The question addressed here is at which strain along [1-100] under uniaxial stress the uniaxial stress of Ba4Ta2O9 (P6_3/m) comes to 1.103 GPa, allowing a deviation of 0.200 GPa. Calculations with r2SCAN, run in the unnamed code, are used to answer it. Runs can be carried out at -2.4, -1.2, +1.2 and +2.4 % and at no other settings.

A first calculation at -1.2 % returns -1.142 GPa.

The value so far was too low, and since more stretching needs more tensile stress, the search moved to +1.2 %, which gave 1.174 GPa. As this lies within the tolerance of the target, the search ended at this point.